The search covers 13 crystals of space group P2_1/c that contain oxygen and looks for a mean nearest-neighbour distance of 2.0991 Å ± 0.0100 Å. Each candidate gets its own MACE-MPA-0+D3(BJ) calculation in MACE 0.3.16. The mean atomic mass of each candidate, known beforehand, appears below.

```
candidate  mean atomic mass (u)
SiP2O7                    20.20
La2CdSnO6                 60.49
GeSnO4                    42.56
La2MgTiO6                 44.60
Sn5O6                     62.69
Ca2SiO4                   24.61
TeSeO6                    37.82
Sr2TaBiO6                 66.12
HfGeO4                    52.52
As2O3                     39.57
HfTiO4                    48.39
Y2ZrHgO6                  56.56
Sb2O3                     58.30
```

Earlier results on crystals of space group P2_1/c that contain oxygen guide the selection. Where the mean atomic mass is higher, the mean nearest-neighbour distance is mostly larger as well. The first candidate is HfGeO4, with a mean nearest-neighbour distance of 1.9292 Å. That is too low, so the next candidate has a higher mean atomic mass: Sr2TaBiO6, at 66.12 u. It gives 2.1429 Å. A linear estimate points to a mean atomic mass of roughly 63.33 u. The closest remaining candidate is Sn5O6, with 62.69 u. It yields 2.0926 Å. This crystal is the one the search looks for, and the search ends after three runs.